Among 10 crystals of space group Cmcm that contain thallium, we look for one with a formation energy of -0.373 eV/atom, within 0.080 eV/atom. The formation energy is calculated with PBE+U using VASP, for one candidate after another. We start from the mean atomic mass, which is known for all candidates. It is listed here:

```
candidate,mean atomic mass (u)
VTl4HgO5,104.46
VTlCdO4,61.68
VTl2F5,69.34
VMnTlF7,44.32
TiTlCoF7,44.42
ZrTlCoF7,48.75
VTl3F8,68.01
HfTlCoF7,57.48
Nd2EuIn2Tl3,160.40
CsCrTlO3,72.88
```

The choice is guided by earlier results for crystals of space group Cmcm that contain thallium. In these, a higher mean atomic mass mostly comes with a higher formation energy.

We begin with VMnTlF7. Its formation energy comes out as -2.828 eV/atom. As the value falls short of the target, a crystal with a higher mean atomic mass is chosen next. This is Nd2EuIn2Tl3, at 160.40 u, and the result is -0.404 eV/atom. Since the result lies within the tolerance of the target, this is the crystal we were searching for.